The aim was a density of 10.09 g/cm³ for NiPd2PtGe4 (Pm), within 0.08 g/cm³, by adjusting the share of Ge replaced by Si. All runs were PBEsol calculations in VASP. The set-up only allows runs at 0, 25, 50, 75 and 100 %, so I can't check any intermediate values.

At 25 %, the starting point, the result was 9.88 g/cm³. Too low, then, though from one point there's no telling which way to go. I therefore did a second run at 50 %, which came out at 9.48 g/cm³. The value moved away from the target, so I went back the other way to 0 % and got 10.28 g/cm³. None of the available settings gets within the tolerance. The target of 10.09 g/cm³ sits between the results for 0 % and 25 %, adjacent settings, and the better of them is 0 % with 10.28 g/cm³. A linear interpolation suggests the target would be reached at about 12 %.